Among 15 crystals that contain aluminium, we seek a mean nearest-neighbour distance of 2.487 Å, within 0.040 Å. Each trial is one LDA calculation in SIESTA.

The mean atomic mass of each candidate is already known:

```json
[
  {"candidate": "TiAlCoCu (Pmm2)", "mean atomic mass (u)": 49},
  {"candidate": "AlBiO3 (cubic perovskite)", "mean atomic mass (u)": 57},
  {"candidate": "Al2SbAs (R3m)", "mean atomic mass (u)": 63},
  {"candidate": "Al2CS (I-42d)", "mean atomic mass (u)": 25},
  {"candidate": "Nb3Al5 (P4/mmm)", "mean atomic mass (u)": 52},
  {"candidate": "Al5B2Sb2As5 (R3m)", "mean atomic mass (u)": 55},
  {"candidate": "Al3BN4 (Cm)", "mean atomic mass (u)": 18},
  {"candidate": "AlGa4As3N2 (R3m)", "mean atomic mass (u)": 56},
  {"candidate": "Sc3AlN4 (C2/m)", "mean atomic mass (u)": 27},
  {"candidate": "LiAlNCl (R3m)", "mean atomic mass (u)": 21},
  {"candidate": "Al3RhRu2 (Pmmm)", "mean atomic mass (u)": 64},
  {"candidate": "GaAlSb2 (R-3m)", "mean atomic mass (u)": 85},
  {"candidate": "AlCuO2 (R3m)", "mean atomic mass (u)": 31},
  {"candidate": "YAl3 (P6_3/mmc)", "mean atomic mass (u)": 42},
  {"candidate": "Al4NiAgIr2 (Cmmm)", "mean atomic mass (u)": 82}
]
```

Guide: in earlier results for crystals that contain aluminium, the mean nearest-neighbour distance is mostly larger where the mean atomic mass is higher.

The search begins with Al4NiAgIr2, giving 2.547 Å. To bring the value down, we choose a lower mean atomic mass. Al3RhRu2 has 64 u and gives 2.555 Å. The value for Al3RhRu2 is further off than before, against the rule of thumb. Mean atomic mass is not all that matters, and the search continues. To bring the value down, we choose a lower mean atomic mass. AlBiO3 has 57 u and gives 2.019 Å. The last two results, on a straight line, meet the target at a mean atomic mass of about 63 u. Nearest among those left: Al2SbAs, 63 u, giving 2.503 Å. This is the one looked for. It agrees with 2.487 Å within the tolerance.